### Picking out one of the crystals that contain oxygen with a given effective electron mass

Among 14 crystals that contain oxygen, which one has an effective electron mass of 0.516 mₑ, within 0.040 mₑ? We calculate the effective electron mass one candidate at a time with WC in SIESTA. To start with, this is the band gap of each candidate from earlier calculations:

```json
[
  {"candidate": "ScZn2Al2InO8 (Pm)", "band gap (eV)": 2.474},
  {"candidate": "Li8PbO6 (R-3)", "band gap (eV)": 2.223},
  {"candidate": "KNaNb2O6 (R3)", "band gap (eV)": 1.891},
  {"candidate": "ZnCdSiO4 (Imma)", "band gap (eV)": 1.114},
  {"candidate": "KMgZn3AsO3 (Amm2)", "band gap (eV)": 0.600},
  {"candidate": "NaSn2BiO6 (P4/mmm)", "band gap (eV)": 1.146},
  {"candidate": "Hf2SiGeO8 (I-4)", "band gap (eV)": 4.293},
  {"candidate": "Ta3VO10 (Amm2)", "band gap (eV)": 1.931},
  {"candidate": "GaInBi2O6 (P-6m2)", "band gap (eV)": 1.296},
  {"candidate": "SrHfO3 (R3m)", "band gap (eV)": 3.651},
  {"candidate": "ScAlGa2O6 (C2/m)", "band gap (eV)": 1.656},
  {"candidate": "BaZr2PbO6 (Amm2)", "band gap (eV)": 3.325},
  {"candidate": "Mg3Zn3Cd2O8 (Cm)", "band gap (eV)": 0.625},
  {"candidate": "BaLi2O2 (I4_1/amd)", "band gap (eV)": 2.645}
]
```

Among earlier results for crystals that contain oxygen, those with a larger band gap mostly have a larger effective electron mass, so that is what guides the choice here.

1. First up is ScZn2Al2InO8, which gives 0.314 mₑ.
2. We're below the target, so we pick BaZr2PbO6, whose band gap of 3.325 eV is larger. That gives 0.609 mₑ.
3. The linear estimate from the last two results is a band gap of about 3.057 eV. Of those left, BaLi2O2 is nearest, with 2.645 eV, and it comes out at 0.410 mₑ.

Let me sum up where we are. The rule behind the search, together with the results in hand, narrows the band gap of the crystal we need to the range from 2.645 eV to 3.325 eV. None of the remaining untried candidates sits inside it, so the search stops here. The closest value we saw was 0.609 mₑ, and it belongs to BaZr2PbO6.